Here I determine, with PET-OMat-S calculations in UPET, the biaxial strain in the (11-20) plane at which HfMo2N3 (P6_3/mmc) has a mean nearest-neighbour distance of 2.222 Å within 0.001 Å. The available settings are 0, +1, +2 and +3 %, and I have no runs between them.

The run at 0 % comes first and gives 2.207 Å. The last result was too low. Since stretching a crystal usually moves its atoms apart, the target lies toward +2 %, and that run gave 2.223 Å. This is within the tolerance, so I stopped after two runs.